## Locating the biaxial strain in the (0001) plane at which Si3N4 (P31c) attains a given mean nearest-neighbour distance

This section reports on a search for the biaxial strain in the (0001) plane at which Si3N4 (P31c) attains a mean nearest-neighbour distance of 1.7422 Å, with a tolerance of 0.0010 Å. All runs use SevenNet-l3i5 in SevenNet. The runs are restricted to 0, +1, +2 and +3 %, and no other settings are available.

The initial run was made at 0 % and produced 1.7395 Å. It is established that stretching a crystal usually moves its atoms apart. Given that the value so far is too low, the next setting to examine is +2 %, and its result is 1.7534 Å. The target is bracketed by the runs at 0 % and +2 %. An intermediate setting, +1 %, gives 1.7464 Å. Between the neighbouring settings 0 % and +1 % the result passes the target of 1.7422 Å, yet neither setting lies within the tolerance. The nearest result is that of 0 %, namely 1.7395 Å. Interpolating linearly, the target would be reached at roughly +0.4 %.

All of the runs discussed in this section are collected below in chronological order.

| strain (%) | mean nearest-neighbour distance (Å) |
|---|---|
| 0 | 1.7395 |
| 2 | 1.7534 |
| 1 | 1.7464 |